## Finding the biaxial strain in the (010) plane that gives Ru2SiGe (P2_1) the wanted density

We searched for the biaxial strain in the (010) plane that brings the density of Ru2SiGe (P2_1) to 9.30 g/cm³ within 0.02 g/cm³, calculating each setting with r2SCAN+rVV10 in VASP. The available runs are restricted to -1.2, 0, +1.2 and +2.4 %, and intermediate settings were not computed.

At +2.4 %, the starting point, the result is 9.00 g/cm³. Given that stretching a crystal usually lowers its density, a value that is too low points toward 0 %, and the run there gave 9.21 g/cm³. By a linear estimate from the last two results the target lies near −1.0 %, so the next run was at −1.2 %, the closest available, giving 9.31 g/cm³. This is within the tolerance, which ends the search after three runs.